This search looked for the pressure that brought the bulk modulus of In2Au (antifluorite) to 94.3 GPa, within 1.0 GPa, using PBEsol calculations in Quantum ESPRESSO 7.5. The calculations could be set up only at the following settings: 0, 1, 2, 3 and 4 GPa.

The first calculation was done at 1 GPa and gave 77.2 GPa.

The result lay below the target, and a second point was needed to find the direction. At 2 GPa the value was 82.9 GPa.

A linear estimate from the last two runs put the target at about 4.0 GPa, so the next run was at 4 GPa, the closest setting available. It gave 94.2 GPa.

That value was close enough to 94.3 GPa, and the search stopped there, having taken three runs.

The table below lists all runs described above, in the order in which they were made.

```
pressure (GPa)  bulk modulus (GPa)
1                             77.2
2                             82.9
4                             94.2
```